We seek the biaxial strain in the (001) plane for which the calculated band gap of AlGaB4N6 (Pm) equals 2.490 eV within 0.030 eV. All runs use PBEsol in Quantum ESPRESSO. Calculations are available only at the following settings: -3, -2, -1 and 0 %.

We begin at 0 %, which yields 2.646 eV.
An extreme setting was used first, and the value it produced is above the target. Because no setting lies further out, the search proceeds inward to -1 %, which gives 2.476 eV.
The result lies within the tolerance of the target value, and the search stops after two runs.